The task is to find which of 14 crystals of space group C2/m has a maximum zone-centre phonon frequency without LO shift of 163.50 cm⁻¹, within 20.00 cm⁻¹. The maximum zone-centre phonon frequency without LO shift is calculated for one candidate at a time with PET-OMat-S in UPET. The table below gives the known mean atomic mass for every candidate.

```
candidate   mean atomic mass (u)
Ga2Pd3Sb2                  100.3
ZrHfMo4N6                   61.5
AlGaNi4Re2                  88.0
La2MnSnO6                   54.7
FeCo4                       58.3
Ge3Te2Se                    92.0
AuPd3Sn4                   123.9
Hf2TaNb2C5                  78.4
In2Ge2O7                    44.3
Nb3CN2                      53.1
TaIr5                      190.3
CoNi4Si10                   38.3
Ti5VC6                      30.2
W3Mo2Si10                   68.3
```

Among crystals of space group C2/m, a higher mean atomic mass mostly goes with a lower maximum zone-centre phonon frequency without LO shift, according to earlier results. This guides the choice of candidates. The first run, for W3Mo2Si10, yields a maximum zone-centre phonon frequency without LO shift of 428.66 cm⁻¹. The result lies above the target. Next is Ga2Pd3Sb2, whose mean atomic mass of 100.3 u is higher, and the calculation gives 205.43 cm⁻¹. The result is too high, so the next candidate has a higher mean atomic mass: AuPd3Sn4, with 123.9 u. It gives 188.20 cm⁻¹. Too high. The next candidate, TaIr5, has a higher mean atomic mass of 190.3 u and gives 170.60 cm⁻¹. With this value inside the tolerance, the crystal is the one sought, and the workflow finishes after four runs.